The aim is to find the biaxial strain in the (0001) plane at which the band gap of Sc3GaO6 (R3) reaches 6.38 eV, within 0.01 eV. Calculations with G0W0@PBE in VASP are used to answer this. The crystal structures had been relaxed with r2SCAN before these calculations. At settings other than -0.5, 0, +0.5 and +1 %, no runs could be done.

The first run, at 0 %, gives 6.46 eV. This is too high, and one run does not show which way to go, so a second run is made at +1 %. It gives 6.29 eV. A linear estimate based on the last two runs points to about +0.47 %. We therefore run at +0.5 %, the closest available setting, and obtain 6.38 eV. This is within the tolerance, so the search ended after three runs.